Which pressure gives TlBiS2 (R-3m) the lattice parameter c we want

Goal: find the pressure at which the lattice parameter c of TlBiS2 (R-3m) is 21.7056 Å, give or take 0.0200 Å. The calculations are done with PET-OMAD-S in UPET. Runs can only be done at the following settings: 0, 0.5, 1, 1.5 and 2 GPa.

The first result, at 0 GPa, is 21.8164 Å. Given that pressure usually shortens the lattice parameters, and with the last value too high, the search moves on to 1 GPa. That run gives 21.6156 Å. From a straight line through the last two points, the target should be at roughly 0.55 GPa. At 0.5 GPa, the nearest setting, we get 21.7126 Å. That lands within the tolerance, so we are done after three runs.

Here are all the runs described above, in the order we did them:

\begin{tabular}{lr}
\hline
pressure (GPa) & c (Å) \\
\hline
0 & 21.8164 \\
1 & 21.6156 \\
0.5 & 21.7126 \\
\hline
\end{tabular}